Goal: find the pressure at which the lattice parameter c of CeO (R3m) reaches 18.4502 Å, within 0.0400 Å. Calculations with PBEsol in VASP answer this. The settings open to us are limited to 0, 3, 6 and 9 GPa.

Starting at 0 GPa: 18.7236 Å. Current result too high, and pressure usually shortens the lattice parameters, so the search moves to 6 GPa. Result: 18.2015 Å.

The last two runs give a linear estimate of about 3.1 GPa. Nearest available: 3 GPa, with 18.4596 Å. Close enough to 18.4502 Å, and the search stops here.